Goal: find which of 12 crystals of space group Pbcn that contain oxygen has a mean nearest-neighbour distance of 2.1647 Å, within 0.0100 Å. Candidates are calculated one at a time with MACE-MPA-0 in MACE 0.3.16.

The mean atomic mass is available for all candidates:

```
candidate  mean atomic mass (u)
HfO2                       70.2
GeO2                       34.9
NbAlO4                     30.6
Ga2O3                      37.5
In2O3                      55.5
La2O3                      65.2
WO3                        58.0
PbO2                       79.7
TaAlO4                     45.3
Y2O3                       45.2
SnO2                       50.2
SiO2                       20.0
```

Earlier results for crystals of space group Pbcn that contain oxygen show that those with a higher mean atomic mass mostly have a larger mean nearest-neighbour distance. This guides the choice.

1. The first candidate is NbAlO4, with a mean nearest-neighbour distance of 1.9050 Å.
2. The result is below the target, so the next candidate has a higher mean atomic mass. In2O3, at 55.5 u, gives 2.1689 Å.

This crystal fits the target within tolerance, so the search stops here.